Selection from lanthanum-doped crystals by change in volume per atom

Calculations with PBEsol in VASP are made one candidate at a time to find which of 11 lanthanum-doped crystals has a change in volume per atom of -1.8 %, within 0.1 %.

Previously calculated values of distance to the site's neighbours are as follows.

\begin{tabular}{lrrr}
\hline
candidate & crystal structure & defect & mean distance to neighbours (Å) \\
\hline
SrCd2As2 & P-3m1 & La-doped, cell of 30 atoms & 3.10 \\
SrPtSi & P2\_13 & La-doped, cell of 24 atoms & 3.61 \\
Ba2ZrTiO6 & Fm-3m & La-doped, cell of 40 atoms & 2.79 \\
BaSrTiSnO6 & F-43m & La-doped, cell of 40 atoms & 2.79 \\
BaFe2As2 & I4/mmm & La-doped, cell of 25 atoms & 3.59 \\
MgZnO2 & P3m1 & La-doped, cell of 32 atoms & 2.23 \\
SrAl4 & I4/mmm & La-doped, cell of 25 atoms & 3.45 \\
YAlO3 & Imma & La-doped, cell of 40 atoms & 2.42 \\
SrLi2 & cubic Laves & La-doped, cell of 48 atoms & 3.72 \\
BaF2 & fluorite & La-doped, cell of 24 atoms & 2.43 \\
Sc2AlGaO6 & R3 & La-doped, cell of 40 atoms & 2.40 \\
\hline
\end{tabular}

In earlier results for lanthanum-doped crystals, the change in volume per atom is mostly smaller when the distance to the site's neighbours is larger. This relation is used to select the next candidate.

1. The search starts with La-doped SrPtSi, which gives -0.6 %.
2. With the result too high, the search turns to a larger distance to the site's neighbours. La-doped SrLi2, with 3.72 Å, gives -1.8 %.

The result agrees with the target of -1.8 % within the tolerance. The search ends with this crystal.